### The share of Fe replaced by Mn at which Fe2CoNi2 (Cm) reaches a given lattice parameter a

The runs below search for the share of Fe replaced by Mn that gives Fe2CoNi2 (Cm) a lattice parameter a of 8.382 Å, allowing 0.001 Å either way. They were done with MACE-MPA-0 in MACE 0.3.16. Within this data set, results can only be looked up at 0, 7.14, 16.67 and 25 %.

The search starts at 7.14 %, where the result is 8.386 Å. Too high so far. A second point is needed to find the direction, and the run at 0 % gives 8.387 Å. Going in that direction made the result worse, so the run at 25 %, on the other side, comes next and gives 8.376 Å. One of the runs at 7.14 % and 25 % is above the target and the other below, so 16.67 % is tried next. It gives 8.383 Å. Since this falls within the tolerance, the search is complete.